Which pressure gives BaS (rock salt) a density of 4.35 g/cm³? We accept results within 0.02 g/cm³. The calculations use MACE with MACE-MPA-0. Only a fixed set of settings can be used. These are 0, 2, 4 and 6 GPa.

We start at 0 GPa. The result is 4.17 g/cm³. So far the result is too low. Because pressure raises the density, the next setting is 2 GPa. It gives 4.35 g/cm³. It is within the tolerance. So two runs were enough to reach the target.